At which shear strain between [11-20] and [1-100] does KNbO3 (R3m) reach a band gap of 2.515 eV, within 0.010 eV? We answer this with r2SCAN calculations in the unnamed code. Any run has to use one of 0, +1.5, +3 and +4.5 %.

A first run at 0 % returns 2.743 eV.

Since the opening run used a limiting setting and its value was too high, only one side is left to try. Running +1.5 % next gives 2.676 eV.

Drawing a straight line through the last two points puts the target near +5.1 %. We run the closest available setting, +4.5 %, and get 2.521 eV.

The target of 2.515 eV is thus met within the tolerance after three runs.